This section determines the biaxial strain in the (0001) plane that gives Ti2O (CdI2 type) a density of 5.060 g/cm³, within 0.005 g/cm³, from PET-MAD-S 1.6 calculations in UPET. The available settings are limited to 0, +0.5, +1 and +1.5 %.

The search begins at 0 %, which gives 5.092 g/cm³. The current value is too high. Since stretching a crystal usually lowers its density, the next run uses +0.5 % and gives 5.059 g/cm³. The result meets the target of 5.060 g/cm³ within the tolerance, so the search stops after two runs. By interpolation, the value would equal 5.060 g/cm³ at approximately +0.485 %.